For Cd2SiSnO6 (R3), the biaxial strain in the (10-10) plane giving a volume per atom of 11.26 Å³ within 0.03 Å³ is located with PBEsol calculations in VASP 6.6.1. The accessible settings are limited to -3.6, -2.4, -1.2 and 0 %.

At 0 %, the first run yields 11.68 Å³.
The result is too high. It is known that stretching a crystal usually gives it more volume, which points to -2.4 %. The run at -2.4 % gives 11.36 Å³.
From a straight line through the last two results, the target lies at about -3.1 %. We run at -3.6 %, the nearest setting available, and obtain 11.20 Å³.
The search ends without a match: -3.6 % and -2.4 % are adjacent settings whose results bracket 11.26 Å³, but both lie outside the tolerance. -3.6 % comes closest, at 11.20 Å³, and a straight line between the two results meets the target near -3.1 %.